Target for this search: a volume per atom of 14.11 Å³ for Cu5AgSn2 (Pm), within 0.01 Å³, set by choosing the biaxial strain in the (001) plane. The runs are done with LDA in VASP 6.6.1. Runs are possible only at the following settings: -0.5, 0, +0.5 and +1 %.

Starting at 0 %, the calculation gives 14.16 Å³. Our value at this stage is too high, and stretching a crystal usually gives it more volume. The next setting is therefore -0.5 %, with a result of 14.11 Å³. This lies within the tolerance, so the search ends here.